Here the target is a volume per atom of 21.20 Å³ for GaP (zinc blende), within 0.02 Å³, and the quantity we vary is the biaxial strain in the (001) plane. Calculations are done with MACE-MPA-0 in MACE. Keep in mind that calculations are available only at 0, +0.8, +1.6 and +2.4 %, so the answer has to be one of these settings.

The first run, at 0 %, gives 20.88 Å³. So far the result is too low. Recall that stretching a crystal usually gives it more volume. Following that, we try +0.8 % next and obtain 21.05 Å³. From the last two runs, a linear estimate gives roughly +1.51 %. The closest available choice is +1.6 %, where we find 21.20 Å³. That is within the tolerance, which ends the search after three runs.